Of 14 crystals that contain scandium, one is sought whose volume per atom is 28.6 Å³, within 0.3 Å³. Runs use SevenNet-0+D3(BJ) in SevenNet 0.13.0, one candidate after another.

Known in advance for every candidate is its mean atomic mass, given here.

| candidate | mean atomic mass (u) |
|---|---|
| Sc2SiGeO7 (Cm) | 28 |
| Y2ScAlO6 (C2/m) | 35 |
| ScTaO4 (P2_1) | 48 |
| YScAl2N4 (P2/m) | 30 |
| MgSc2ZrO6 (P4/mmm) | 30 |
| CaSc2ZrO6 (P4/mmm) | 32 |
| ScInN2 (R-3m) | 47 |
| ScSb3Te5Se (Cm) | 113 |
| ScTaPb2O6 (P4/mmm) | 74 |
| YScInN3 (Cmcm) | 48 |
| Sc6AlN7 (Immm) | 28 |
| Sc5AlN6 (C2/m) | 28 |
| LiScO2 (I4_1/amd) | 21 |
| ScNbAs2 (P-6m2) | 72 |

Among crystals that contain scandium, a higher mean atomic mass has mostly gone with a larger volume per atom in earlier results. The search uses this as a guide, within crystals that contain scandium.

LiScO2 is calculated first and gives 10.0 Å³. The result falls short. Choosing a higher mean atomic mass leads to ScSb3Te5Se (113 u), which gives 28.6 Å³. The crystal matches the target of 28.6 Å³, so no further crystals need checking.